## Search among films that contain aluminium for a target minimum direct gap

Using PBE in SIESTA, we calculate the minimum direct gap of 9 films that contain aluminium one by one until one reaches 1.329 eV within 0.100 eV.

For each candidate, the mean nearest-neighbour distance from earlier calculations is listed below.

| candidate | crystal structure | film | mean nearest-neighbour distance (Å) |
|---|---|---|---|
| InAlN2(010) | Pna2_1 | 10.0 Å | 1.940 |
| AlGaAsN(11-20) | P3m1 | 7.2 Å | 2.029 |
| AlN(11-20) | wurtzite | 9.3 Å | 1.860 |
| TaAlO4(001) | C2/m | 12.4 Å | 1.883 |
| AlP(110) | zinc blende | 9.7 Å | 2.370 |
| AlGa2Sb2As(010) | Imm2 | 8.6 Å | 2.597 |
| Li3Al3Br2F10(110) | – | 9 Å, Br at the surface | 1.814 |
| Y2ScAlN4(11-20) | – | 8 Å, Al at the surface | 2.020 |
| Al2B2PN3(010) | Cm | 6.7 Å | 1.617 |

Among films that contain aluminium, a larger mean nearest-neighbour distance has mostly gone with a smaller minimum direct gap in earlier results, and the choice follows this.

Run 1, AlGaAsN(11-20): 0.533 eV. The result is below the target, so the next candidate has a smaller mean nearest-neighbour distance. AlN(11-20), at 1.860 Å, gives 3.013 eV. A straight line through the last two results puts the target at a mean nearest-neighbour distance of about 1.975 Å. Of the remaining candidates, InAlN2(010) comes nearest (1.940 Å) and gives 1.267 eV. The target of 1.329 eV is met, and the search ends with this crystal.